At what biaxial strain in the (001) plane does Li6Hf2O7 (C2/c) reach a minimum direct gap of 5.947 eV, to within 0.003 eV? Calculations with HSE06@PBE in GPAW can settle this. Before these calculations, the structures had been relaxed with a different method, PBE. The settings available are -3, -1.5, 0, +1.5 and +3 %. No other values can be run.

At 0 % the result is 5.941 eV. This falls short of the target. To find out which way to move, the next run is at +3 %, and it comes out at 5.835 eV.

Since the value got further from the target, the next run goes the opposite way, to -3 %. It gives 5.967 eV. Fitting a straight line to the last two runs suggests -2.1 %. The closest setting on offer is -1.5 %, and the result is 5.955 eV. Between -1.5 % and 0 % the result passes through 5.947 eV, yet both land outside the tolerance. There is no setting in between to try. Of the two, 0 % comes closer, giving 5.941 eV. Interpolating linearly, the target would be reached at roughly -0.6 %.

All of the runs discussed so far, in the sequence they were performed:

```
strain (%)  minimum direct gap (eV)
0                             5.941
3                             5.835
-3                            5.967
-1.5                          5.955
```